### Searching crystals that contain gallium for a wanted volume per atom

We looked for a crystal among 9 crystals that contain gallium whose volume per atom is 12.877 Å³, with a tolerance of 0.700 Å³. Each candidate was calculated in turn with MACE-MPA-0 in MACE 0.3.16. Here is the mean atomic mass of each candidate, which is known before the search starts.

```
candidate,structure,mean atomic mass (u)
GaPb2,I4/mmm,161.4
YGaO3,P6_3/mmc,41.3
Ga4As3P,Pmm2,66.8
Al3Ga2Sb2As3,R3m,68.9
GaAuAsCl,I2_12_12_1,94.3
Al2Ga3Sb5,C2,87.2
GaN,NiAs type,41.9
AlGa2InP3N,Pm,48.5
Sc2Al4GaInO12,P1,28.7
```

Our choice was guided by earlier results for crystals that contain gallium, where those with a higher mean atomic mass mostly also have a larger volume per atom.

We started with GaPb2, which gives 27.636 Å³. The result is too high. Al2Ga3Sb5, with a mean atomic mass of 87.2 u, is a candidate with a lower mean atomic mass, and it gives 29.828 Å³. This goes against the rule of thumb: Al2Ga3Sb5 takes us further from the target. Clearly the mean atomic mass does not decide everything, so we continued. Since the value is too high, the next choice is Sc2Al4GaInO12, whose mean atomic mass is lower at 28.7 u. The result is 11.422 Å³. From a straight line through the last two results, the target lies at a mean atomic mass of about 33.3 u. The nearest candidate left is YGaO3, with 41.3 u, giving 12.778 Å³. So this is the crystal we were looking for.